## Selecting a crystal by effective electron mass among crystals that contain yttrium

This search looks among 10 crystals that contain yttrium for an effective electron mass of 0.375 mₑ, within 0.030 mₑ, calculating one candidate at a time with PBEsol in VASP 6.6.1. Each candidate's band gap, known from earlier calculations, is given in the following table.

| candidate | band gap (eV) |
|---|---|
| YInO3 (P3m1) | 1.981 |
| LuYAl2O6 (Fm-3m) | 2.929 |
| LuYSc2O6 (P3m1) | 3.625 |
| YGaInN3 (C2/m) | 0.633 |
| Y2InN3 (Immm) | 1.190 |
| YSc2InN4 (C2/m) | 0.857 |
| LaYTa2O8 (P2) | 3.899 |
| YAl4In3O12 (R3) | 2.800 |
| Y2O3 (Ia-3) | 4.110 |
| YIn5N6 (P-3m1) | 0.416 |

Among crystals that contain yttrium, a larger band gap has mostly gone with a larger effective electron mass in earlier results. The search uses this as a guide.

Starting with YGaInN3, the effective electron mass comes out as 0.113 mₑ. Since the result is too low, Y2InN3 is chosen for its larger band gap (1.190 eV). It gives 0.365 mₑ. This is within the tolerance of the target, so this crystal is the one sought.